We look among 8 films with (0001) faces for one with a surface energy of 1.519 J/m², within 0.070 J/m². The candidates are calculated one after the other with r2SCAN, using VASP 6.6.1.

Each candidate's mean nearest-neighbour distance, known from earlier work of this kind, is given in the table that follows.

| candidate | crystal structure | film | mean nearest-neighbour distance (Å) |
|---|---|---|---|
| AgAu2(0001) | CdI2 type | 21.1 Å | 2.8926 |
| B(0001) | R-3m | 12.5 Å | 1.7163 |
| Al4CoIr2(0001) | R-3m | 6.6 Å | 2.4703 |
| Sb(0001) | R-3m | 7.4 Å | 2.9303 |
| SiO2(0001) | P3_221 | 5.5 Å | 1.5667 |
| Ni3Sn(0001) | P6_3/mmc | 6.3 Å | 2.5321 |
| Hf(0001) | hcp | 15.0 Å | 3.0176 |
| Ti3Pb(0001) | P6_3/mmc | 9.5 Å | 2.8186 |

For films with (0001) faces, previous results indicate that the surface energy is mostly lower where the mean nearest-neighbour distance is larger. The search makes use of this when choosing the next crystal.

For the first candidate, Al4CoIr2(0001), the surface energy comes out at 1.680 J/m². That is too high, so the next candidate is a crystal with a larger mean nearest-neighbour distance: Ni3Sn(0001), whose mean nearest-neighbour distance is 2.5321 Å. It gives 1.565 J/m². That matches the target, 1.519 J/m², and the search ends here.